The longitudinal speed of sound of InP (zinc blende) should come to 5.397 km/s, within 0.030 km/s. The share of P replaced by N that achieves this is sought with PET-OMAD-S in UPET 0.3.1. The available settings are 0, 25, 50, 75 and 100 %, and nothing in between can be run.

A first calculation at 75 % returns 5.044 km/s. That is too low. One run cannot show which way to go, so a second one follows at 50 %. It gives 5.033 km/s. The result drifted from the target. Reversing to 100 % gives 5.382 km/s. Close enough to 5.397 km/s. The search stops after three runs.